Which biaxial strain in the (001) plane gives GeSnS2 (Cm) a mean nearest-neighbour distance of 2.603 Å, allowing 0.003 Å? The answer comes from calculations with LDA, run in VASP. Runs can only be done at -1.5, -0.75, 0, +0.75 and +1.5 %. Nothing in between is available.

At -0.75 %, the first calculation yields 2.650 Å.

Too high so far, and one run alone gives no direction. At -1.5 %, the second run yields 2.658 Å.

Since the last step led away from the target, we go to the other side, to 0 %, and obtain 2.631 Å.

The linear estimate from the last two runs puts the target near +1.56 %. We run at +1.5 %, the closest setting, and obtain 2.603 Å.

The search ends at +1.5 %, where the value of 2.603 Å meets the target of 2.603 Å.

The following table summarizes every run so far, in chronological order.

```
strain (%)  mean nearest-neighbour distance (Å)
-0.75                                     2.650
-1.5                                      2.658
0                                         2.631
1.5                                       2.603
```